Candidates from crystals that contain antimony with a required minimum direct gap

The question here is which of 15 crystals that contain antimony has a minimum direct gap of 0.32 eV, within 0.06 eV. The minimum direct gap is calculated one candidate at a time with r2SCAN+D3(BJ) in GPAW. Structural relaxation had been done separately, with PBE, prior to the calculations reported here.

Each candidate's mean atomic mass, which is known beforehand, is given below.

| candidate | structure | mean atomic mass (u) |
|---|---|---|
| InAlSb2 | P3m1 | 96 |
| AlBSbAs | R3m | 59 |
| Al2SbAs | R3m | 63 |
| AlSb | wurtzite | 74 |
| AlInSbAs | Pmm2 | 85 |
| Al3SbAs2 | P3m1 | 59 |
| GaSb | zinc blende | 96 |
| AlGaSbAs | Pmm2 | 73 |
| AlInSbAs | R3m | 85 |
| NaSbF4 | R-3m | 37 |
| Al5Sb2As2P | Imm2 | 56 |
| GaAlSb2 | P3m1 | 85 |
| GaBSbAs | R3m | 69 |
| Ga3Sb2P | I-4m2 | 81 |
| AlSb | zinc blende | 74 |

Among crystals that contain antimony, a higher mean atomic mass has mostly gone together with a smaller minimum direct gap in earlier results. The search uses this as a guide.

The search begins with Al3SbAs2. Its calculated minimum direct gap is 0.99 eV. Since the value is too high, the next candidate is GaBSbAs, with a higher mean atomic mass of 69 u. Its result is 1.03 eV. The step to GaBSbAs increased the distance to the target. Clearly the mean atomic mass does not account for everything, so we continue. To bring the value down, we go to a higher mean atomic mass. The candidate Ga3Sb2P, at 81 u, gives 0.29 eV. This is the crystal that was looked for, so the search ends here.